Of 13 crystals of the CsCl type, the aim was to identify one with an elastic constant C12 of 64.3 GPa, to within 4.0 GPa. The elastic constant C12 was obtained with MACE-MPA-0 in MACE, candidate by candidate. For each candidate, the mean nearest-neighbour distance from earlier calculations is collected in the table below.

```
candidate  mean nearest-neighbour distance (Å)
InCu                                     2.848
YHg                                      3.230
LuAu                                     3.058
AlNi                                     2.498
ZnAu                                     2.758
MnAu                                     2.786
HfPt                                     2.887
ZnAg                                     2.755
ZnRe                                     2.638
ScAl                                     2.940
ZnCu                                     2.566
TiRu                                     2.665
HfCo                                     2.726
```

Among crystals of the CsCl type, earlier results had shown that a larger mean nearest-neighbour distance was mostly accompanied by a lower elastic constant C12. I used this to choose the next candidate.

Starting with TiRu, the elastic constant C12 was found to be 138.4 GPa.

This was too high, so a crystal with a larger mean nearest-neighbour distance was tried next: ScAl, with a mean nearest-neighbour distance of 2.940 Å. It gave 66.5 GPa.

This crystal met the target within the tolerance, which concluded the search after two runs.